Here is the search for a minimum direct gap of 3.21 eV, within 0.10 eV, among 11 crystals of space group I4/m. Each candidate was calculated in turn with r2SCAN in VASP 6.6.1. The crystal structures were relaxed with PBEsol before these calculations.

Each candidate's mean atomic mass was known in advance:

| candidate | mean atomic mass (u) |
|---|---|
| Sr2ZrTiO6 | 41.0 |
| Ba2WPbO6 | 76.2 |
| Sr2ZrSnO6 | 48.1 |
| Ca2TiSnO6 | 34.3 |
| In2Te5 | 123.9 |
| TiSnPb2O6 | 67.7 |
| La2ScAlO6 | 44.6 |
| Sr2TiPbO6 | 52.6 |
| Sr2HfTiO6 | 49.8 |
| Sr2TiSnO6 | 43.8 |
| Sr2HfSnO6 | 56.8 |

Among crystals of space group I4/m, a higher mean atomic mass has mostly gone with a smaller minimum direct gap in earlier results. That steered which candidate I picked next. First up was Sr2TiPbO6, with a result of 2.15 eV. Since the result was too low, I moved to a crystal with a lower mean atomic mass, Ca2TiSnO6 (34.3 u), and got 3.63 eV. A straight line through the last two results puts the target at a mean atomic mass of about 39.5 u. Of the candidates left, Sr2ZrTiO6 comes nearest (41.0 u), and it gave 3.20 eV. That puts it within the tolerance, so I stopped the search with this crystal.